We seek the biaxial strain in the (001) plane at which the volume per atom of SnSiO4 (Pmn2_1) reaches 10.273 Å³ within 0.030 Å³, using calculations with rigid-ion Morse in LAMMPS. Calculations are available only at -2.4, -1.2, 0, +1.2 and +2.4 %.

At +2.4 %, the first run yields 10.397 Å³. As stretching a crystal usually gives it more volume and the result so far is too high, the search moves to +1.2 %, giving 10.261 Å³. The result matches the target of 10.273 Å³ within tolerance, and no further runs are needed. An interpolation between the runs puts exactly 10.273 Å³ at about +1.31 %.